Screening films that contain mercury by ionisation energy

Here the search runs over 14 films that contain mercury. The aim is an ionisation energy of 5.5 eV, within 0.1 eV, and each candidate is calculated separately with PBEsol in GPAW 26.7.0. We begin from the band gap of the candidates, available from earlier calculations and listed below.

```
candidate,crystal structure,film,band gap (eV)
Ga2HgSe2(010),C2/m,9.3 Å,0.82
Mg3HgTe2S2(11-20),P3m1,10.8 Å,1.57
Be2CdHgS4(11-20),P3m1,3.7 Å,2.55
Hg2AsI(11-20),R3m,9.0 Å,1.36
Hg2P3Cl(001),C2/c,11.2 Å,0.33
ZnHgS2(11-20),P3m1,3.9 Å,2.22
MgCd2HgSe4(010),Cm,4.3 Å,1.91
MgHg2Te2S(100),Imm2,6.7 Å,0.69
Zn2CdHgS4(010),Cm,5.9 Å,2.01
Cd3HgTe4(010),Cm,9.2 Å,1.40
Zn2HgSeS2(100),Imm2,3.9 Å,2.02
HgSe(11-20),wurtzite,6.5 Å,1.08
Hg2TeSe(010),Pmc2_1,7.7 Å,0.44
HgS(11-20),wurtzite,8.3 Å,0.97
```

For films that contain mercury, previous results indicate that the band gap and the ionisation energy tend to rise together, those with a larger band gap mostly having a higher ionisation energy. We use this to pick candidates. We begin with Zn2CdHgS4(010) and obtain 6.0 eV. The result lies above the target. We therefore turn to a crystal with a smaller band gap, namely HgSe(11-20) (1.08 eV), and obtain 5.5 eV. Its result lies within the tolerance of the target, so this is the crystal sought, found after two runs.